Which of 10 crystals that contain nitrogen has a band gap of 1.596 eV, within 0.080 eV? The band gap is calculated with HSE03 in the unnamed plane-wave code, one candidate at a time. The structures used here come from an earlier relaxation with PBE. For all candidates the mean atomic mass is known in advance:

```
candidate   structure  mean atomic mass (u)
ScAl3Ga2N6       P3m1                 29.12
Zr3Hf3N8         Imm2                 65.80
Zr3Sn3N8         Imm2                 52.99
Sc3AlGaN5         R3m                 30.16
AlGa7Sb6N2        R3m                 79.60
Ga3In3B2N8         Cm                 42.96
AlIn2N3            R3                 49.77
Sc3Ga2N5       I4/mmm                 34.43
Ge3N4          P6_3/m                 39.13
GaInN2         Pna2_1                 53.14
```

For crystals that contain nitrogen, earlier results suggest that a higher mean atomic mass usually comes with a smaller band gap, so the choice follows that trend.

The calculation for Ga3In3B2N8, the first candidate, gives a band gap of 1.048 eV. This is too low, so a crystal with a lower mean atomic mass is taken next: Sc3Ga2N5, with 34.43 u. It gives 1.368 eV. The last value is too low. Choosing a lower mean atomic mass leads to Sc3AlGaN5, with a mean atomic mass of 30.16 u, which gives 1.644 eV. Since this value is within the tolerance of the target, the crystal is the one sought, found after three runs.